The task is to find the share of Ga replaced by In at which Al2Ga2AsP3 (Amm2) has a mean nearest-neighbour distance of 2.4108 Å, within 0.0006 Å. I use GFN1-xTB calculations in tblite for it. The available runs cover 0, 25, 50 and 75 %, with nothing in between.

Starting at 25 %, I get a value of 2.4038 Å. The value lies below the target. To find the direction, I add a run at 75 %, which gives 2.4144 Å.

Going by a straight line through the last two points, the target lies at about 58 %. So I take 50 %, the nearest setting, which gives 2.4108 Å. That is within the tolerance, and the search stops here.